Among 8 point defects in crystals that contain sulfur, the task is to find one with a change in volume per atom of 3.05 %, within 0.20 %. The change in volume per atom is calculated with N12 in VASP, one candidate at a time. The following table gives the distance to the site's neighbours of the candidates, based on earlier calculations.

```
candidate   crystal structure                      defect  mean distance to neighbours (Å)
Ag3PS4                 Pmn2_1  Sb-doped, cell of 32 atoms                            2.511
AlCu2BS4                  I-4  Sn-doped, cell of 32 atoms                            2.528
Cu2GeSe2S              Cmc2_1   N-doped, cell of 36 atoms                            1.946
CuInS2                  P-4m2   P-doped, cell of 32 atoms                            2.339
ZnCd5Se2S4                 Cm  Br-doped, cell of 24 atoms                            2.838
CdS               zinc blende  Fe-doped, cell of 32 atoms                            2.307
Cu2HgGeS4               I-42m  Au-doped, cell of 32 atoms                            2.469
SnS2                    Fd-3m  Ru-doped, cell of 24 atoms                            2.359
```

Since earlier results for point defects in crystals that contain sulfur mostly pair a larger distance to the site's neighbours with a larger change in volume per atom, the distance to the site's neighbours of each candidate serves as a guide to its change in volume per atom.

The search begins with P-doped CuInS2. Its change in volume per atom is 0.12 %.

This is too low, so the next candidate has a larger distance to the site's neighbours: Sb-doped Ag3PS4, whose distance to the site's neighbours is 2.511 Å. It gives 1.03 %.

The result is below the target. We therefore move to a crystal with a larger distance to the site's neighbours, namely Br-doped ZnCd5Se2S4 (2.838 Å), which gives 3.82 %.

The result is above the target. We therefore move to a crystal with a smaller distance to the site's neighbours, namely Sn-doped AlCu2BS4 (2.528 Å), which gives 3.06 %.

This is the crystal the search was looking for.